# Locating the biaxial strain in the (0001) plane at which Sc2Ge2Te5 (P-3m1) attains a required strain normal to the plane

To identify the biaxial strain in the (0001) plane giving a strain normal to the plane of −1.418 % (tolerance 0.200 %) for Sc2Ge2Te5 (P-3m1), we performed rev-vdW-DF2 calculations in VASP at several settings. Runs are available at -2.4, -1.2, +1.2 and +2.4 % and at no other settings.

The initial setting of −1.2 % results in 0.844 %. The value obtained so far is too high. Since a crystal that is stretched in a plane usually gets thinner across it, the next run was made at +1.2 %, which gives −0.856 %. The last two values, joined by a straight line, point to about +2.0 %. Since +2.4 % is the closest available setting, it was used next and gives −1.732 %. No available setting meets the tolerance. The target, −1.418 %, lies between the results for the neighbouring settings +1.2 % and +2.4 %, of which +2.4 % comes closer, at −1.732 %. Interpolating linearly between them places the target at approximately +2.0 %.